Goal: find, among 11 crystals that contain palladium, a crystal whose density of states near the Fermi level is 0.467 states/eV per atom within 0.030 states/eV per atom. Calculations use PBEsol in VASP, one candidate at a time.

Earlier calculations already give the volume per atom of every candidate, listed below.

\begin{tabular}{lrr}
\hline
candidate & structure & volume per atom (Å³) \\
\hline
CoPd & P3m1 & 12.7 \\
MnNiPd2 & Pmm2 & 13.2 \\
Co3Pd3Si2Ge & Pm & 12.7 \\
ZrPdPb2 & P4/nmm & 21.9 \\
PdMoSi2 & P4/mmm & 13.7 \\
Pd2Mo & Immm & 14.5 \\
NiPd3Ir2Si3 & Pm & 13.4 \\
MnCo2Pd2 & R3m & 12.8 \\
MnNi4Pd2Pt & P4mm & 12.4 \\
LiAl2HgPd4 & R-3m & 14.6 \\
TiPd2Sn & Heusler & 16.2 \\
\hline
\end{tabular}

Guiding the choice: in earlier results for crystals that contain palladium, those with a larger volume per atom mostly had a lower density of states near the Fermi level. The search starts with MnNiPd2, whose density of states near the Fermi level comes out at 1.216 states/eV per atom. Above target, so the next pick is ZrPdPb2, whose volume per atom, 21.9 Å³, is larger. Result: 0.479 states/eV per atom. Found it. This crystal meets the tolerance after two runs.